This search looked for a crystal among 10 crystals of space group P3m1 whose shear modulus came to 94.7 GPa within 4.0 GPa, calculating each candidate in turn with r2SCAN in the unnamed code.

The following table gives the mean nearest-neighbour distance of the candidates, as found in earlier calculations.

| candidate | mean nearest-neighbour distance (Å) |
|---|---|
| GePbC2 | 2.048 |
| TiV2MoN4 | 2.086 |
| TaNbMo | 2.765 |
| Al3Ga3SbAs5 | 2.468 |
| SiSnC2 | 1.954 |
| TiNbSi | 2.525 |
| Y3Sc2InP6 | 2.746 |
| Pt2RhIr | 2.690 |
| CdHgTeSe | 2.720 |
| AlB2SbP2 | 2.130 |

The choice of candidates followed earlier results for crystals of space group P3m1, in which a larger mean nearest-neighbour distance mostly came with a lower shear modulus.

1. TiNbSi was calculated first and gave 34.5 GPa.
2. This was too low, so a crystal with a smaller mean nearest-neighbour distance came next: AlB2SbP2, with 2.130 Å. It gave 80.3 GPa.
3. A straight line through the last two results put the target at a mean nearest-neighbour distance of about 2.006 Å. Of the remaining candidates, GePbC2 (2.048 Å) came nearest and gave 94.4 GPa.

This crystal was the one sought, and no further candidates were examined.